At what shear strain between [0001] and [1-100] does the mean nearest-neighbour distance of ZrRuN2 (R-3m) reach 2.1419 Å, within 0.0020 Å? Calculations with PBEsol in VASP 6.6.1 answer the question. Runs were possible at a fixed set of values, namely 0, +1.2, +2.4 and +3.6 %.

We start at +2.4 %. The result is 2.1526 Å. Too high, then. One point alone does not reveal the direction, so the next run is at +1.2 %. It returns 2.1633 Å. Drawing a straight line through the last two results points to about +3.6 %. The closest setting we can use is +3.6 %. It gives 2.1419 Å. This result is close enough to the target of 2.1419 Å. The search is over after three runs.